# Matching a set Debye temperature within crystals that contain titanium

For 13 crystals that contain titanium, the question is which one has a Debye temperature of 325 K, give or take 10 K. The Debye temperature of each candidate is calculated in turn with PET-OMat-S in UPET.

Already available for all candidates is the mean atomic mass, given in this table.

```
candidate     structure  mean atomic mass (u)
TiAlO3              R3c                  24.6
CsTi2P2          I4/mmm                  58.1
Y4Ti2MnCuO12        P-1                  38.1
Hf5TiCr2N8       I4/mmm                  72.3
TiNb2N3            P2/m                  45.9
TiTaIr2          P4/mmm                 153.3
ZrHfTi2Si4           Pm                  59.7
Zr2HfTiN4            Cm                  58.1
TiAl5Rh          P4/mmm                  40.8
TiIn3O6              R3                  48.8
Ti4Ir7Ge6         Im-3m                 116.0
TiWN               P3m1                  81.9
TiGa2Ag         Heusler                  73.8
```

Guided by earlier results for crystals that contain titanium, the search assumes that a higher mean atomic mass mostly means a lower Debye temperature.

The search begins with TiAl5Rh, which gives 519 K. Since the value is above the target, a candidate with a higher mean atomic mass is chosen: TiWN, at 81.9 u. Its result is 457 K. With the result too high, Ti4Ir7Ge6 follows, having a higher mean atomic mass of 116.0 u. It gives 350 K. The result exceeds the target. Moving to a higher mean atomic mass, the next candidate is TiTaIr2 (153.3 u), which gives 320 K. That makes it the crystal sought, and the search stops after four runs.